## Tuning Ta5VN6 (P-6) to a wanted Debye temperature by varying the share of Ta replaced by Nb

The question is at which share of Ta replaced by Nb the Debye temperature of Ta5VN6 (P-6) reaches 499.83 K, within 6.00 K. I answered it with MACE-MPA-0 calculations in MACE. Only the following settings are available for the runs: 20, 60, 80 and 100 %.

At 80 % the result is 467.90 K. This falls short of the target. To find out which way to move, the next run is at 100 %, and it comes out at 502.34 K. The result is within the tolerance around the target, which ends the search after two runs.